Target: a density of 6.565 g/cm³, within 0.030 g/cm³, for Ga2O3 (R-3c). Setting varied: biaxial strain in the (0001) plane. Method: PET-MAD-S 1.6 in UPET. Only the settings -3, -1.5, 0, +1.5 and +3 % can be computed.

At +3 %, the first run yields 6.195 g/cm³. It is known that stretching a crystal usually lowers its density. The value so far is too low, so the search continues with 0 %, which yields 6.443 g/cm³. A straight line through the two latest results meets the target near −1.5 %, so the next run uses −1.5 % and gives 6.570 g/cm³. The value falls within the tolerance, and no further runs are needed.